# The pressure at which GaBPN (P3m1) reaches a target density

To find the pressure for which the density of GaBPN (P3m1) is 4.649 g/cm³ (within 0.030 g/cm³), I ran a series of MACE-MPA-0 calculations in MACE. Only 0, 5, 10 and 15 GPa can be used as settings.

A first run at 0 GPa results in 4.282 g/cm³. At this point the result was too low. It is known that pressure raises the density, so the next run used 5 GPa and gave 4.479 g/cm³. A linear estimate from the last two points gives about 9.3 GPa, so I chose the nearest available setting, 10 GPa. This yields 4.662 g/cm³. That is close enough to the target of 4.649 g/cm³, and no further runs were needed.